The aim is to find the biaxial strain in the (001) plane at which GaInP2 (P-4m2) has a phonon-limited hole mobility at 300 K in the strained plane of 181.7 cm²/(V s), within 6.0 cm²/(V s). Each run is a PBEsol calculation in Quantum ESPRESSO. Mobilities combine HSE06 bands (VASP) with GGA electron–phonon couplings (Quantum ESPRESSO). Only -2, -1, 0 and +1 % are possible as settings for the runs.

At 0 %, the first value is 253.8 cm²/(V s). This is above the target, and one run cannot tell which way to move. A second run at +1 % gives 179.9 cm²/(V s). This is within the tolerance, and the search ends after two runs. If one interpolates between the runs, exactly 181.7 cm²/(V s) falls at about +0.98 %.